Finding the pressure that gives Be2PtRu (P4/mmm) the lattice parameter a we want

So, for Be2PtRu (P4/mmm): which pressure brings its lattice parameter a to 2.750 Å, to within 0.001 Å? We'll work it out with PBEsol, using VASP. The runs are limited to 0, 2, 4, 6 and 8 GPa, with nothing in between.

Starting at 0 GPa, we get 2.772 Å.

We know that pressure usually shortens the lattice parameters. With the current value too high, the sensible next step is 4 GPa, and that gives 2.758 Å.

The linear estimate from the last two runs puts the target at about 6.3 GPa. At 6 GPa, the nearest option, we get 2.751 Å.

This is close enough to 2.750 Å, within the tolerance, so the search is done after three runs.